The aim is to find, by calculation with SevenNet-l3i5 in SevenNet, the biaxial strain in the (001) plane for which the density of Cr3Rh (Pm-3n) equals 8.536 g/cm³ within 0.010 g/cm³. Calculations are available at -1, -0.5, 0, +0.5 and +1 % and at no other settings.

Starting at 0 % gives a value of 8.631 g/cm³. With the current result too high, the next step follows from the fact that stretching a crystal usually lowers its density. That step is +1 %, and its value is 8.534 g/cm³. With this result inside the tolerance, the search stops here, having taken two runs. By interpolation between the runs, a value of exactly 8.536 g/cm³ lies at about +0.979 %.